Finding the share of Hf replaced by Zr at which HfO2 (P4_2/nmc) has a desired maximum zone-centre vibration frequency

The aim was to find the share of Hf replaced by Zr at which HfO2 (P4_2/nmc) attained a maximum zone-centre vibration frequency of 706.70 cm⁻¹ within 1.00 cm⁻¹. Calculations were performed with PBEsol in VASP. Only the settings 0, 25, 50, 75 and 100 % were available for the calculations.

We started at 100 % and obtained 686.49 cm⁻¹. With the first result too low at an end of the available range, all remaining candidates lay on a single side. 75 % was tried next and gave 694.30 cm⁻¹.

A straight line through the last two runs reached the target at about 35 %. The nearest available setting, 25 %, gave 706.88 cm⁻¹. This met the target of 706.70 cm⁻¹ within the tolerance, completing the search after three runs.